Using PET-OMAD-S in UPET, we searched for the share of Ni replaced by Pt giving a transverse speed of sound of 3.233 km/s for NiSi2 (fluorite), to within 0.080 km/s. The search was limited to the settings for which runs were possible, namely 0, 25, 75 and 100 %.

Starting at 25 %, we obtained 2.463 km/s.

As the value was too low and the direction unclear, we made a second run at 0 %. The result was 3.188 km/s.

That result lay close enough to the target of 3.233 km/s, so no further runs were made.